Among 10 point defects in crystals that contain scandium, one with a defect formation energy of 7.97 eV within 0.20 eV is sought. MACE-MPA-0 calculations in MACE, one candidate at a time.

Known outward shifts of the neighbours of the candidates, taken from earlier calculations, are listed below.

```json
[
  {"candidate": "Y2ScAlO6", "crystal structure": "R-3", "defect": "Y vacancy, cell of 39 atoms", "mean outward shift of neighbours (Å)": 0.23},
  {"candidate": "ScGaCu2O4", "crystal structure": "P-3m1", "defect": "O vacancy (next to 1 Cu), cell of 31 atoms", "mean outward shift of neighbours (Å)": -0.24},
  {"candidate": "ScTiH4", "crystal structure": "R-3m", "defect": "Ti vacancy, cell of 23 atoms", "mean outward shift of neighbours (Å)": 0.10},
  {"candidate": "ScGa3O6", "crystal structure": "Cm", "defect": "Ga vacancy (site 2 of 3), cell of 29 atoms", "mean outward shift of neighbours (Å)": 0.19},
  {"candidate": "ScRuP", "crystal structure": "P-62m", "defect": "Ru vacancy, cell of 26 atoms", "mean outward shift of neighbours (Å)": 0.00},
  {"candidate": "ScAl2", "crystal structure": "cubic Laves", "defect": "Sc vacancy, cell of 23 atoms", "mean outward shift of neighbours (Å)": 0.00},
  {"candidate": "LuScNi2Sb2", "crystal structure": "R3m", "defect": "Lu vacancy, cell of 23 atoms", "mean outward shift of neighbours (Å)": 0.02},
  {"candidate": "ScAl2InO6", "crystal structure": "R3", "defect": "In-on-Al antisite (site 1 of 2), cell of 40 atoms", "mean outward shift of neighbours (Å)": 0.18},
  {"candidate": "YSc4GaN6", "crystal structure": "P2/m", "defect": "Sc vacancy (site 2 of 2), cell of 23 atoms", "mean outward shift of neighbours (Å)": 0.11},
  {"candidate": "Sc3AlGa2N6", "crystal structure": "Cm", "defect": "Ga vacancy (site 1 of 2), cell of 35 atoms", "mean outward shift of neighbours (Å)": 0.28}
]
```

The search is guided by earlier results for point defects in crystals that contain scandium: where the outward shift of the neighbours is larger, the defect formation energy is mostly higher as well.

The first candidate, the Y vacancy in Y2ScAlO6, gives 11.08 eV. The result is too high, which points to a smaller outward shift of the neighbours. The next candidate is therefore the Ti vacancy in ScTiH4, with an outward shift of the neighbours of 0.10 Å, and it gives 2.57 eV. A straight line through the last two results gives an outward shift of the neighbours of about 0.18 Å. The nearest candidate left, the In-on-Al antisite in ScAl2InO6 with 0.18 Å, gives 4.26 eV. Since the target is undershot, the next candidate is the Ga vacancy in ScGa3O6, whose outward shift of the neighbours is larger at 0.19 Å, and it returns 8.09 eV. The Ga vacancy in ScGa3O6 meets the target with 8.09 eV, after four runs.